Among 11 crystals that contain aluminium, one with a band gap within 0.06 eV of 1.52 eV is sought. Calculations with LDA in GPAW 26.7.0 with local orbitals are run for one candidate at a time. All structures were first relaxed with r2SCAN, and these relaxed structures were used here.

For each candidate, the table gives the mean atomic mass, which is known beforehand.

```
candidate             mean atomic mass (u)
AlAgHg2Se4 (I-42m)                   106.5
AlHgSbS (R3m)                         95.3
Sc3Al2GaN6 (Amm2)                     28.5
GaAlAs2 (I-42d)                       61.6
GaAl3N4 (Pm)                          25.8
AlGa2P3 (P3m1)                        43.2
AlGa3SbP3 (Pmm2)                      56.4
MgAl2AgAu2 (P-3m1)                    96.7
AlGa2Sb2As (Imm2)                     80.8
AlGa3SbAs3 (Pmm2)                     72.8
Al2Pd (antifluorite)                  53.5
```

Guided by earlier results for crystals that contain aluminium, the search assumes that a higher mean atomic mass mostly means a smaller band gap.

1. For GaAlAs2, the first candidate, the result is 1.05 eV.
2. With the result too low, Al2Pd follows, having a lower mean atomic mass of 53.5 u. It gives 0.00 eV.
3. Contrary to the rule of thumb, Al2Pd took the value further from the target. Clearly mean atomic mass does not decide everything, and the search continues. Since the value is below the target, a candidate with a lower mean atomic mass is chosen: GaAl3N4, at 25.8 u. Its result is 3.60 eV.
4. A linear estimate from the last two results gives a mean atomic mass of about 41.8 u. With 43.2 u, AlGa2P3 is the closest of the remaining crystals, and it yields 1.53 eV.

That makes it the crystal sought, and the search stops after four runs.